**Finding the pressure at which SnPbO3 (cubic perovskite) reaches a target mean nearest-neighbour distance**

Which pressure gives SnPbO3 (cubic perovskite) a mean nearest-neighbour distance of 2.2295 Å? We accept results within 0.0020 Å. The calculations use CP2K 2026.2 with PBE. The available settings are 0, 3, 6 and 9 GPa. Runs at any other setting are not possible.

We begin with 0 GPa and obtain 2.2456 Å. The last run gives a value that is too high. The next setting follows from the fact that pressure usually brings the atoms closer together. It is 6 GPa, and it gives 2.2150 Å.

A linear estimate puts the target at about 3.2 GPa. We choose the nearest setting, 3 GPa. The run gives 2.2295 Å. This is close enough to 2.2295 Å. The search ends after three runs.

The table below lists all runs in the order they were made.

\begin{tabular}{lr}
\hline
pressure (GPa) & mean nearest-neighbour distance (Å) \\
\hline
0 & 2.2456 \\
6 & 2.2150 \\
3 & 2.2295 \\
\hline
\end{tabular}